Which of 11 crystals of four elements has a volume per atom of 13.5 Å³, within 0.9 Å³? The volume per atom is calculated for one candidate at a time with LDA in Quantum ESPRESSO 7.5.

The mean atomic mass of each candidate is already known:

```
candidate           mean atomic mass (u)
KLiPb2Cl6 (P4/mmm)                    67
YSc2InN4 (I4/mmm)                     44
W2MoSi5Ge (C2)                        75
SrLaAlO4 (I4mm)                       45
La2ScFeO6 (P4/mmm)                    47
Ga3InAs2P2 (Amm2)                     67
Ba2TiSnO6 (P4/mmm)                    54
Sr2MgWO6 (I4/m)                       48
NaLiZn3Te4 (F-43m)                    82
SiPb4IBr3 (P-43m)                    136
GaCo2CuO4 (C2/m)                      39
```

Among crystals of four elements, those with a higher mean atomic mass mostly have a larger volume per atom. Earlier results show this. The search uses it.

The search starts with SrLaAlO4. The result is 12.2 Å³. The value is too low. So the next pick is Sr2MgWO6, whose mean atomic mass is higher, at 48 u. It gives 11.9 Å³. The rule of thumb fails for Sr2MgWO6, since the result moved away from the target. More than the mean atomic mass plays a role. The search goes on. We are below the target, so we go to Ba2TiSnO6, whose mean atomic mass of 54 u is higher. This gives 13.0 Å³. This crystal is the one sought. No further candidates need checking.